## Adjusting the biaxial strain in the (001) plane to obtain the required mean nearest-neighbour distance in TiO2 (I4_1/amd)

The question addressed here is which biaxial strain in the (001) plane gives TiO2 (I4_1/amd) a mean nearest-neighbour distance of 1.939 Å, to within 0.002 Å. Runs are carried out with r2SCAN in VASP. Runs may be carried out at -3, -2, -1 and 0 %, and at no other settings.

Starting at −1 % yields 1.924 Å.

It is known that stretching a crystal usually moves its atoms apart. With the present value too low, the search therefore moves to 0 %, which returns 1.938 Å. That lies within tolerance of the target of 1.939 Å, and the search stops after two runs.